At which biaxial strain in its plane does the mean nearest-neighbour distance of HfTiSe2S2 (single layer) come to 2.4887 Å, within 0.0010 Å? Calculations with PBEsol in the unnamed code answer this. Runs are available only at the following settings: -1.6, -0.8, 0, +0.8 and +1.6 %.

At -1.6 %, the starting point, the result is 2.4743 Å.

Going to -0.8 % is the natural next step, because the value is too low and stretching a crystal usually moves its atoms apart. The run at -0.8 % gives 2.4778 Å.

Drawing a straight line through the last two results puts the target near +1.69 %. The closest setting on offer is +1.6 %, and it gives 2.4936 Å.

A linear estimate from the last two runs points to about +0.86 %. The run is made at +0.8 %, the nearest available setting, and yields 2.4886 Å.

That falls within the tolerance, which completes the search in four runs.